# Target lattice parameter a for Mo2Si3Ge (Amm2): search over share of Si replaced by In

This search targets a lattice parameter a of 4.603 Å, within 0.003 Å, for Mo2Si3Ge (Amm2), varying the share of Si replaced by In. All runs use SevenNet-0 in SevenNet 0.13.0. Runs can be performed at 0, 5.56, 8.33 and 16.67 %, and at no other setting.

A first calculation at 8.33 % gives 4.615 Å. The result exceeds the target. To establish the direction, a second run is made at 16.67 %. It gives 4.644 Å. The linear estimate from the last two runs is about 4.9 %. The run is made at 5.56 %, the nearest available setting, and gives 4.604 Å. This is within the tolerance, and the search was stopped after three runs.